The biaxial strain in the (001) plane required for a target maximum zone-centre phonon frequency without LO shift in RbBr (CsCl type)

We sought the biaxial strain in the (001) plane at which the maximum zone-centre phonon frequency without LO shift of RbBr (CsCl type) reaches 96.85 cm⁻¹ within 0.80 cm⁻¹, using LDA calculations in ABINIT. Calculations are available only at the following settings: -2, -1, 0, +1 and +2 %.

The search started at 0 % with a result of 88.77 cm⁻¹. As the result lies below the target and a single run does not indicate which way to proceed, we tried +1 %, which gives 85.18 cm⁻¹. A straight line through the last two runs reaches the target at about -2.3 %. The nearest available setting, -2 %, gives 97.00 cm⁻¹. This agrees with the target of 96.85 cm⁻¹ within the tolerance, and the search ends after three runs.